We look for a crystal with a density of 10.7 g/cm³, allowing 0.2 g/cm³. There are 9 candidates, all crystals that contain vanadium. The calculations use PBEsol in the unnamed code, one candidate at a time.

Each candidate's mean atomic mass is known in advance. It is given below.

| candidate | structure | mean atomic mass (u) |
|---|---|---|
| HfTi2VN4 | Pmm2 | 48 |
| Hf3VN4 | Pm-3m | 80 |
| HfV3N4 | Pm-3m | 48 |
| Nb2VC3 | P-3m1 | 45 |
| V2C | CdI2 type | 38 |
| VGaCu4O8 | I-4m2 | 36 |
| Ta2NbVO8 | Imm2 | 53 |
| ZrHf2VN4 | P3m1 | 69 |
| Ca2VSnO6 | P4/mmm | 35 |

The rule for crystals that contain vanadium is simple. A higher mean atomic mass mostly comes with a higher density. So mean atomic mass guides the search.

First candidate: Nb2VC3. Result: 7.3 g/cm³. The value is too low. A higher mean atomic mass should help, so we try ZrHf2VN4 (69 u). It gives 10.7 g/cm³. ZrHf2VN4 gives 10.7 g/cm³, within the tolerance. Done after two runs.